# Setting the transverse strain of CoNi3Si2Ge2 (P4mm) through the strain along [001] under uniaxial stress

Target: a transverse strain of -0.460 % for CoNi3Si2Ge2 (P4mm), within 0.050 %. The setting varied is strain along [001] under uniaxial stress, and each run is carried out with PBEsol in VASP 6.6.1. The permitted settings are fixed at -1.6, -0.8, +0.8 and +1.6 %, and no other values can be requested.

The first run, at +0.8 %, gives -0.246 %. At this point the result is too high. It is known that a crystal that is stretched in one direction usually shrinks across it, so the search moves to +1.6 %, obtaining -0.489 %. That is within the tolerance of the target value, and no further runs are needed. By interpolation, the setting giving exactly -0.460 % is about +1.505 %.